The aim here is a minimum direct gap of 2.29 eV for BaO2 (I4/mmm), to within 0.01 eV, by adjusting the thickness of a film with (001) faces. Each trial is a calculation with PBEsol in GPAW. The calculations can only be carried out at a fixed set of settings, namely 6.8, 10.1, 13.5 and 16.9 Å.

At 10.1 Å, the starting point, the result is 2.16 eV. The value is below the target, but from one run we cannot yet tell which way the setting should change. A second run at 13.5 Å gives 2.10 eV. The last step went the wrong way, so the next run is at 6.8 Å, on the other side. It gives 2.29 eV. That result lies within the tolerance, and the search ends here, after three runs.